This search addresses the pressure at which Y2O3 (P-3m1) attains a band gap of 5.827 eV (tolerance 0.007 eV), using VASP 6.6.1 at the G0W0@PBE level. The crystal structures were not relaxed in these calculations but taken from a prior relaxation with PBE. Calculations were restricted to 0, 2.5, 5 and 10 GPa.

At 5 GPa, a value of 5.848 eV is obtained. Since the value is too high and its dependence on the setting is not yet known, a run at 0 GPa is added, giving 5.774 eV.

A linear estimate from the last two runs places the target near 3.6 GPa, so the closest available setting, 2.5 GPa, is used next and yields 5.814 eV. No setting meets the tolerance. The neighbouring settings 2.5 GPa and 5 GPa give results either side of the target of 5.827 eV, but neither lies close enough. The nearer is 2.5 GPa, with 5.814 eV, and a straight line between the two results reaches 5.827 eV at about 3.5 GPa.